For Mg2ZnO3 (P-3m1), the biaxial strain in the (0001) plane is varied until the static permittivity is 9.7 within 0.1. All runs use PBEsol in the unnamed code. Runs are possible only at the following settings: -1, 0, +1 and +2 %.

First run at +1 %: 9.2. Too low, with no direction known from one run. A second run at +2 % yields 9.0. By a straight line through the last two runs, the target lies near -1.5 %. At -1 %, the nearest available setting, the result is 10.7. Since the target falls between the results at -1 % and +1 %, the next run is at 0 %: 9.7. This is within the tolerance. The search is complete after four runs.